# Target density of AgPN2 (I-42d): determination of the pressure

At which pressure does the density of AgPN2 (I-42d) reach 6.343 g/cm³, within 0.020 g/cm³? Calculations with PET-OMAD-S in UPET answer this. Calculations are available only at 0, 4, 8, 12 and 16 GPa.

The first run, at 12 GPa, gives 6.704 g/cm³. The current value is too high. It is known that pressure raises the density, so the search moves to 4 GPa and obtains 6.474 g/cm³.

A linear estimate from the last two runs puts the target near -0.6 GPa. The closest setting available is 0 GPa, which gives 6.347 g/cm³. This meets the target within the tolerance, and no further runs are needed.